The aim is to identify, among 13 crystals that contain gallium, a crystal whose Debye temperature is 851.11 K within 20.00 K. Calculations with PBEsol in VASP are performed on one candidate at a time. The table below lists the volume per atom of every candidate, taken from earlier calculations.

| candidate | volume per atom (Å³) |
|---|---|
| LiGaPb2O6 (P-31m) | 11.8 |
| GaIn3S4 (Pm) | 22.2 |
| Y2GaInN4 (P2/m) | 12.6 |
| GaIn3H12 (R-3m) | 15.5 |
| Ga3SbAsP (Cm) | 23.5 |
| Al3Ga2InSb6 (P3m1) | 29.9 |
| Ga5As4P (Imm2) | 22.1 |
| Al3GaAs3P (R3m) | 22.2 |
| Al5GaN6 (R3) | 10.6 |
| AlGa3SbP3 (P3m1) | 22.2 |
| Ga12Mo (Im-3) | 16.5 |
| Al2GaB3N6 (P3m1) | 8.3 |
| AlGaInAs3 (Cm) | 24.5 |

Among crystals that contain gallium, previous calculations indicate that a larger volume per atom generally accompanies a lower Debye temperature. The search is directed accordingly.

The initial candidate, Al3GaAs3P, gives a value of 391.55 K. As the result is too low, Al2GaB3N6 is chosen next, its volume per atom of 8.3 Å³ being smaller. It produces 969.97 K. According to a straight line through the two most recent results, the target corresponds to a volume per atom of about 11.2 Å³. The candidate closest to this value is Al5GaN6, with 10.6 Å³, and it produces 840.31 K. This crystal thus satisfies the condition of the search, which ends here.